Sought is the biaxial strain in its plane at which ZrHfSe2S2 (single layer) has an electron affinity of 5.19 eV, within 0.01 eV. Calculations with PBEsol in GPAW are used. Runs are restricted to -2, -1, 0, +1 and +2 %, and no other settings can be used.

A first run is made at 0 %, giving 5.23 eV.

This is too high, and the direction is not yet known, so a second run is made at -2 %. It gives 5.30 eV.

From a straight line through the last two results, the target is expected at about +1.1 %. The run at +1 %, the nearest possible, gives 5.19 eV.

The target of 5.19 eV is thus met within the tolerance, and the search is concluded after three runs.